Tuning the density of states near the Fermi level of YB2 (P6/mmm) by share of Y replaced by Hf

Calculations with PBEsol in Quantum ESPRESSO 7.5 determine the share of Y replaced by Hf at which the density of states near the Fermi level of YB2 (P6/mmm) comes to 0.083 states/eV per atom, within 0.010 states/eV per atom. The available settings are limited to 0, 33.3, 66.7 and 100 %.

The search starts at 0 %, which gives 0.339 states/eV per atom. With the extreme setting, the first result was too high. The search therefore continued on the one remaining side with 33.3 %, which gave 0.265 states/eV per atom. Since the target was not yet reached, the search goes further to 66.7 %, which gives 0.172 states/eV per atom. A linear estimate points to roughly 99 %, so the next run is at the nearest setting, 100 %. It gives 0.088 states/eV per atom. This lies within the tolerance of the target, so the search ends.